Which of the crystals of four elements has the wanted effective electron mass

LDA calculations in the unnamed plane-wave code are used to find, among 9 crystals of four elements, one with an effective electron mass of 1.201 mₑ. A result within 0.040 mₑ counts as a match. Candidates are calculated one by one. The minimum direct gaps of the candidates come from earlier calculations. They are as follows.

```
candidate	structure	minimum direct gap (eV)
Cs2RbTaO8	I-42m	3.590
MgZn3Cd2Se6	P31m	0.995
HfTl4SnF12	P-3m1	4.135
LaYNb2O8	C2	3.691
BaHfTi2O7	Imma	2.572
BaZrTi2O7	Imma	2.455
MgZn3Be2Se6	P31m	2.064
Zn6TeSe3S2	P3m1	0.301
Ga3InCu4O8	C2/m	0.974
```

For crystals of four elements, the minimum direct gap and the effective electron mass mostly rise together. Earlier results show this. The choice of the next candidate follows it.

Starting with BaZrTi2O7 gives 0.818 mₑ.

The result is below the target. The next candidate should have a larger minimum direct gap. LaYNb2O8, at 3.691 eV, gives 1.282 mₑ.

A linear estimate from the last two results gives a minimum direct gap of about 3.475 eV. The closest remaining candidate is Cs2RbTaO8, at 3.590 eV. The result is 1.199 mₑ.

The search ends with this crystal, after three runs. Its result is within the tolerance.